# A crystal with a given effective hole mass among crystals that contain iodine

The task is to find, among 10 crystals that contain iodine, a crystal whose effective hole mass is 0.533 mₑ within 0.030 mₑ. Each candidate is calculated in turn with LDA, using GPAW 26.7.0. The crystal structures had been relaxed with PBEsol before these calculations.

Before the search, the band gap of each candidate is known from previous calculations, as listed below.

```
candidate      structure  band gap (eV)
Ag2ICl              P3m1            0.7
Cs2Ge2I3Br3           Cm            0.5
MgScSe2I           I-4m2            1.5
Mg4CI4            I4/mmm            0.4
GaCuI4               I-4            1.6
Rb2ZnCdH4I6O2         P1            2.5
SnPI                  Cm            0.4
RbZnH2I3O             Cc            2.7
Ba2MgI2Cl4        I4/mmm            3.4
Rb2IBrO6             R3m            3.0
```

Earlier results for crystals that contain iodine show that those with a larger band gap mostly have a larger effective hole mass. This guides the choice of the next candidate. The calculation for MgScSe2I, the first candidate, gives 1.173 mₑ. Above the target: the next choice is Mg4CI4, with a smaller band gap of 0.4 eV, giving 0.515 mₑ. Its value matches the target of 0.533 mₑ within the tolerance, so this is the crystal we were looking for.